There are 14 crystals of space group C2/m that contain nitrogen to choose from. We want one whose mean nearest-neighbour distance is 2.1494 Å, to within 0.0100 Å. The mean nearest-neighbour distance is calculated for each candidate in turn, with VASP at the r2SCAN level. We list the mean atomic mass of each candidate, which is already known.

```
candidate    mean atomic mass (u)
LaSc6GaN8                      37
CaCd2C3N6                      32
Zr4CN3                         52
Ti4CN3                         31
ZrHfNb4C2N4                    60
ZrHfN2                         74
YAl2GaN4                       34
ZrNb3N4                        53
Ga2PN                          46
Hf4CN3                         96
TiTaNbN3                       61
Y2AlN3                         41
Hf2Ti3N5                       57
HfTa2W4N7                      98
```

For crystals of space group C2/m that contain nitrogen, earlier results link mean atomic mass and mean nearest-neighbour distance. A higher mean atomic mass usually means a larger mean nearest-neighbour distance. The choice follows that link. For CaCd2C3N6, the first candidate, we get 1.5231 Å. Below target. The next choice is HfTa2W4N7, with a higher mean atomic mass of 98 u. Its result is 2.1443 Å. The result is close enough to the target. So this crystal is the one we wanted.